The aim is to find the biaxial strain in the (0001) plane at which the density of Ti3Nb2W3N8 (P3m1) reaches 10.01 g/cm³, within 0.02 g/cm³. Calculations with PET-OMAD-S in UPET 0.3.1 answer this. Each calculation must use one of the settings 0, +1, +2 and +3 %. Settings outside this list are not available.

A first calculation is made at 0 %. It yields 10.30 g/cm³. The last result was too high. The correction follows from the fact that stretching a crystal usually lowers its density. The next run was made at +2 %. This gave 10.01 g/cm³. This result lies within the tolerance, so the search ends here.